Matching a target effective electron mass among crystals of space group Cm

This brief searches 12 crystals of space group Cm for one whose effective electron mass is 0.27 mₑ, to within 0.05 mₑ. Each candidate is calculated in turn with PBE, using the unnamed code. Earlier calculations give the minimum direct gap for every candidate, as shown in the table.

```
candidate    minimum direct gap (eV)
Zn7HgSe2S6                      1.18
MgHgS2                          0.95
Y4AlGaN6                        1.96
GaIn2P3                         0.66
Al3Ga3As4P2                     1.30
Ga5InP6                         1.11
MgHfO3                          3.72
Si2SnC3                         1.34
NaHf2HO5                        2.98
ScZn2Al3O8                      2.82
Cd6TeSe2S3                      0.44
Na4GeCS6                        1.38
```

Within crystals of space group Cm, those with a larger minimum direct gap have mostly shown a larger effective electron mass in earlier results, and this guides the search. We start with Na4GeCS6, which gives 1.40 mₑ. To bring the value down, the search moves to a smaller minimum direct gap. With 0.66 eV, GaIn2P3 is chosen, and it gives 0.06 mₑ. A linear estimate based on the last two results points to a minimum direct gap of about 0.77 eV, and MgHgS2, the nearest remaining candidate at 0.95 eV, yields 0.14 mₑ. Next comes Si2SnC3, whose minimum direct gap of 1.34 eV is closest to the linear estimate of 1.42 eV. Its result is 0.32 mₑ. This crystal is the one that was looked for, and the search ends here.